The lattice parameter a of Cs2CuAsBr6 (P4/mmm) as a function of pressure

At what pressure does the lattice parameter a of Cs2CuAsBr6 (P4/mmm) reach 5.10 Å within 0.01 Å? Runs with PBEsol in CP2K 2026.2 settle this. Calculations are available only at 0, 1.5, 3 and 6 GPa, so the answer must be chosen from these settings.

The search begins at 1.5 GPa with a value of 5.25 Å. It is known that pressure usually shortens the lattice parameters. The present value is too high, so the search moves to 3 GPa and obtains 5.19 Å. From a linear estimate based on the last two runs, the target should lie near 5.3 GPa. The run at 6 GPa, the nearest available setting, gives 5.10 Å. With 5.10 Å at 6 GPa, the target of 5.10 Å is met after three runs.